Reaching a set in-plane stress in MnRh (CsCl type) by changing the biaxial strain in the (001) plane

The question is at which biaxial strain in the (001) plane the in-plane stress of MnRh (CsCl type) reaches -4.989 GPa, within 0.500 GPa. We answer it with PBE calculations in SIESTA. The available runs are at -2, -1, +1 and +2 % only.

We start at -1 % and get -2.523 GPa.
So far the result is too high. The physics helps here: more stretching needs more tensile stress. Following that, we run -2 % and obtain -4.885 GPa.
That lands within the tolerance around the target -4.989 GPa, and we stop.